Which strain along [0001] under uniaxial stress gives Ta3FeS6 (P6_322) the density we want?

Using PET-OMat-S in UPET 0.3.1, I look for the strain along [0001] under uniaxial stress at which the density of Ta3FeS6 (P6_322) equals 7.982 g/cm³, within 0.004 g/cm³. I can only run the calculations at -1.5, -1, -0.5 and 0 %, so the answer must be picked from these settings.

At 0 %, the first result is 7.898 g/cm³. With the value too low, I look at what we know: stretching a crystal usually lowers its density. This points me to -0.5 %, and that run gives 7.923 g/cm³. I fit a straight line to the last two runs and read off about -1.68 %. The run at -1.5 %, the nearest available setting, gives 7.981 g/cm³. The result lies within the tolerance, so I am done after three runs.